## Finding a crystal with a given density of states near the Fermi level among crystals of space group P6/mmm that contain zinc

Using PBEsol in VASP, we calculate the density of states near the Fermi level of 11 crystals of space group P6/mmm that contain zinc one at a time until we find one that reaches 0.27 states/eV per atom within 0.02 states/eV per atom.

Earlier calculations provide the mean nearest-neighbour distance for each of the candidates, and we collect these values in the table that follows.

| candidate | mean nearest-neighbour distance (Å) |
|---|---|
| LaZn5 | 2.69 |
| LaZn3Si2 | 2.66 |
| NaZn2 | 2.76 |
| Hf4Zn3 | 2.71 |
| YZn5 | 2.63 |
| CaZn2 | 2.75 |
| CaZn5 | 2.66 |
| LiZn2 | 2.55 |
| ScZn5 | 2.60 |
| ZnBi2 | 3.17 |
| LaZn2 | 2.84 |

Among crystals of space group P6/mmm that contain zinc, a larger mean nearest-neighbour distance has mostly gone together with a higher density of states near the Fermi level in earlier results. We use this trend to decide which candidate to try next.

Our first choice is ScZn5, for which we obtain 0.37 states/eV per atom. As the last result is too high, we pick LiZn2, whose mean nearest-neighbour distance of 2.55 Å is smaller, and find 0.26 states/eV per atom. With this result inside the tolerance, we have found the crystal we were looking for.